Dependence of the work function of LuGa3 (Cu3Au type) on the thickness of a film with (111) faces

The question here is which thickness of a film with (111) faces gives LuGa3 (Cu3Au type) a work function of 3.837 eV, within 0.006 eV. It is answered by a series of PBE calculations in SIESTA. Calculations are available only at the settings 4.9, 7.3, 9.8 and 12.2 Å.

The search begins at 12.2 Å, where the result is 3.864 eV. First run: extreme setting, value too high. Only the settings on one side remain, so 7.3 Å comes next. Result: 3.840 eV. This meets the target of 3.837 eV within the tolerance, and the search concludes after two runs.